Matching a required ionisation energy within films that contain zinc

Among 9 films that contain zinc, the aim is to find one whose ionisation energy equals 6.61 eV to within 0.08 eV. Candidates are calculated one after another with HSE06 in VASP.

Earlier calculations provide the mean nearest-neighbour distance for all candidates. These values are collected below.

| candidate | crystal structure | film | mean nearest-neighbour distance (Å) |
|---|---|---|---|
| MgZn3Cd2S6(10-10) | P31m | 11.7 Å | 2.3557 |
| ZnInAgTe3(010) | Cm | 4.5 Å | 2.6427 |
| SrZn2P2(11-20) | P-3m1 | 8.1 Å | 2.5189 |
| ZnHgS2(11-20) | R3m | 5.9 Å | 2.3378 |
| ZnAlAsSe(11-20) | R3m | 6.0 Å | 2.4070 |
| MgZnSe2(110) | I-42d | 6.2 Å | 2.4359 |
| CdZnS2(110) | I-42d | 6.0 Å | 2.3348 |
| ZnAlSbTe(11-20) | R3m | 4.3 Å | 2.6031 |
| SrZnAsF(100) | P4/nmm | 4.1 Å | 2.4163 |

For films that contain zinc, earlier results indicate that the mean nearest-neighbour distance and the ionisation energy mostly move in opposite directions: a larger mean nearest-neighbour distance tends to accompany a smaller value of ionisation energy. The choice of candidates follows this.

The search starts with ZnAlSbTe(11-20), whose ionisation energy comes out as 5.72 eV.

Because the result is too low, SrZn2P2(11-20) is calculated next. Its mean nearest-neighbour distance of 2.5189 Å is smaller, and it yields 4.27 eV.

Contrary to the rule of thumb, SrZn2P2(11-20) lies further from the target than the previous candidate. Other factors besides the mean nearest-neighbour distance evidently matter, and the search goes on. Because the result is too low, CdZnS2(110) is calculated next. Its mean nearest-neighbour distance of 2.3348 Å is smaller, and it yields 6.59 eV.

This crystal matches the target 6.61 eV, so the search stops here after three runs.